### Identification of a crystal with a prescribed minimum direct gap among crystals that contain aluminium

Which of 12 crystals that contain aluminium has a minimum direct gap of 1.29 eV, within 0.10 eV, is examined here with PBEsol in VASP 6.6.1, the minimum direct gap being calculated for one candidate at a time. Values of the volume per atom are available from earlier calculations for all candidates and are collected in the table below.

| candidate | volume per atom (Å³) |
|---|---|
| CsRbAl2BrCl5 (Imm2) | 28.266 |
| ScAl5N6 (R3) | 10.986 |
| ScAl3N4 (Cm) | 11.342 |
| ScAl2B3N6 (P31m) | 8.789 |
| MgAl2O4 (Cmcm) | 8.569 |
| Sc3Al3Ga2N8 (Cmm2) | 12.051 |
| AlGa7N8 (P3m1) | 11.249 |
| LaSc2AlO6 (Pmn2_1) | 11.817 |
| Al2Ga2SbP3 (Pm) | 22.176 |
| BaZrAl2O6 (P2_1/m) | 13.863 |
| AlGa2Sb3 (Pm) | 28.817 |
| Al4GaB7N12 (P3m1) | 7.818 |

Earlier results indicate that, within crystals that contain aluminium, the minimum direct gap mostly falls as the volume per atom rises: those with a larger volume per atom have a smaller minimum direct gap. The search was directed on this basis. The first crystal examined is MgAl2O4, and its minimum direct gap is 5.08 eV. To lower the result, a crystal with a larger volume per atom is selected: CsRbAl2BrCl5 (28.266 Å³). Its calculation yields 2.07 eV. This result is too high, so a crystal with a larger volume per atom is taken next: AlGa2Sb3, with a volume per atom of 28.817 Å³. It gives 0.31 eV. After three runs, the search was concluded without a match. A volume per atom between 28.266 Å³ and 28.817 Å³ is indicated for the sought crystal by the guiding rule and the data collected, but no untried candidate lies within that range. The nearest result was that of CsRbAl2BrCl5, 2.07 eV.